## Volume per atom of HfN (zinc blende) and the biaxial strain in the (001) plane required for a given value

The task is to find the biaxial strain in the (001) plane at which HfN (zinc blende) has a volume per atom of 15.113 Å³, to within 0.040 Å³. The answer is sought through PW91 calculations in VASP 6.6.1. Only the settings -2.4, -1.2, 0, +1.2 and +2.4 % may be used for the runs.

At 0 %, the starting point, the result is 14.787 Å³. The search has so far produced a value that is too low. Because stretching a crystal usually gives it more volume, it proceeds to +1.2 %, where the result is 14.967 Å³. The straight line through the two most recent results meets the target at about +2.2 %. The nearest possible setting is +2.4 %, and it gives 15.140 Å³. That result lies within the tolerance, and the search is complete.